**Matching a target minimum direct gap within crystals that contain sodium**

A minimum direct gap of 0.97 eV, within 0.07 eV, is sought among 8 crystals that contain sodium. The minimum direct gap of each candidate is obtained separately from a PBE+SOC calculation in GPAW 26.7.0. All structures were first relaxed with PBE, and the properties were then calculated on those geometries. What is known beforehand is the mean atomic mass of each candidate, as given below.

```
candidate  structure  mean atomic mass (u)
K5NaS3         P-62m                    35
K5NaSe3        P-62m                    51
NaAgBrCl         R3m                    62
Na2BrCl         R-3m                    40
Na2TaNbO6        R-3                    42
NaSbO3           R-3                    39
NaCuBrCl         R3m                    50
K5NaTe3        P-62m                    67
```

Earlier results for crystals that contain sodium point to a tendency for the minimum direct gap to be smaller when the mean atomic mass is higher, and the search makes use of this.

The first candidate is Na2BrCl, with a calculated minimum direct gap of 4.01 eV.

To bring the result down, a crystal with a higher mean atomic mass is needed, and K5NaTe3, with a mean atomic mass of 67 u, gives 1.02 eV.

This result lies within the tolerance, and the crystal is the one sought.